Runs with r2SCAN in the unnamed code were made to find the isotropic strain at which Sr3BiN (Pm-3m) had a band gap of 0.40 eV, within 0.01 eV. Runs were possible only at the following settings: -3.34, -2.35, 0 and +1.59 %.

At 0 %, the first run gave 0.60 eV.
The result was too high. With only one point, the direction was unknown, so +1.59 % was tried next, and it gave 0.67 eV.
Following a straight line through the last two points, the target was expected at about −4.54 %. The next run, at −3.34 %, gave 0.40 eV.
The result lay close enough to the target of 0.40 eV, so the search stopped here.